For Ni3BrCl5 (Cm), I searched for the share of Ni replaced by Co that gives a formation energy of −0.698 eV/atom within 0.004 eV/atom, using rev-vdW-DF2 in VASP 6.6.1. There are no runs outside 0, 33.3, 66.7 and 100 %, so intermediate settings cannot be checked.

First run, at 100 %: −0.648 eV/atom. Result of the first run is too high, and it was taken at the outermost setting. The search therefore continues on the only side left, with 33.3 %, giving −0.699 eV/atom. That is within the tolerance of the target, so the search stops here after two runs.